The search covers 16 films with (11-20) faces and seeks a surface energy of 0.193 J/m², within 0.040 J/m², using r2SCAN in VASP for one candidate after another. Each candidate already has a calculated mean nearest-neighbour distance from earlier work, listed here:

| candidate | crystal structure | film | mean nearest-neighbour distance (Å) |
|---|---|---|---|
| BaAgAs(11-20) | P6_3/mmc | 4.6 Å | 2.778 |
| InGaZnO4(11-20) | R3m | 6.6 Å | 1.937 |
| B2PN(11-20) | R3m | 4.3 Å | 1.612 |
| Al2GaSb3(11-20) | P3m1 | 6.5 Å | 2.659 |
| HgCdTe2(11-20) | P3m1 | 11.5 Å | 2.798 |
| Ga2In3As5(11-20) | R3m | 6.3 Å | 2.518 |
| Ca2N(11-20) | R-3m | 7.1 Å | 2.239 |
| InAs(11-20) | wurtzite | 6.4 Å | 2.627 |
| GaAs(11-20) | wurtzite | 8.1 Å | 2.423 |
| MgTe(11-20) | wurtzite | 9.1 Å | 2.740 |
| Cs3BrCl2(11-20) | P-3m1 | 9.9 Å | 3.420 |
| GaBN2(11-20) | P3m1 | 7.2 Å | 1.603 |
| GaBP2(11-20) | R3m | 3.5 Å | 1.975 |
| TaMoC2(11-20) | P-6m2 | 5.9 Å | 2.081 |
| SnPb4Te5(11-20) | R-3m | 6.8 Å | 3.084 |
| MgZnTe2(11-20) | R3m | 6.6 Å | 2.643 |

In earlier results for films with (11-20) faces, the surface energy is mostly lower when the mean nearest-neighbour distance is larger. The candidates are chosen with this in mind.

The first result, for SnPb4Te5(11-20), is 0.473 J/m².

Since the value lies above the target, the search picks Cs3BrCl2(11-20), whose mean nearest-neighbour distance of 3.420 Å is larger. It gives 0.199 J/m².

This crystal meets the target of 0.193 J/m², so no further candidate follows.